The goal is the biaxial strain in the (001) plane at which AlSb (zinc blende) has a band gap of 0.952 eV, to within 0.010 eV. Each run uses PBE in Elk. Calculations can be done for -3.6, -2.4, -1.2 and 0 % and for no other setting.

The first run, at 0 %, gives 1.227 eV. The result is too high, and the first run sat at the edge of the range. So only one direction is left. Running -2.4 % gives 1.062 eV. By a linear estimate, the target lies at about -4.0 %. The closest available setting is -3.6 %, and it gives 0.950 eV. The target is 0.952 eV, and this result lies within the tolerance. We stop here.

The runs, in the order they were carried out, are collected here.

| strain (%) | band gap (eV) |
|---|---|
| 0 | 1.227 |
| -2.4 | 1.062 |
| -3.6 | 0.950 |